Density of NbMoN2 (P-3m1) as a function of biaxial strain in the (10-10) plane

The biaxial strain in the (10-10) plane is sought at which the density of NbMoN2 (P-3m1) comes to 8.43 g/cm³, within 0.02 g/cm³. The density is calculated with PET-MAD-S 1.6 in UPET 0.3.1. Only the settings -1, 0, +1 and +2 % are available for calculation.

The first run is at 0 % and gives 8.64 g/cm³.

The value so far is too high. Since stretching a crystal usually lowers its density, the next setting is +1 %, on the side this indicates. It gives 8.54 g/cm³.

By a straight line through the last two points, the target lies at about +2.1 %. Next run at +2 %, the nearest possible setting, gives 8.43 g/cm³.

That meets the target: +2 %, with 8.43 g/cm³, after three runs.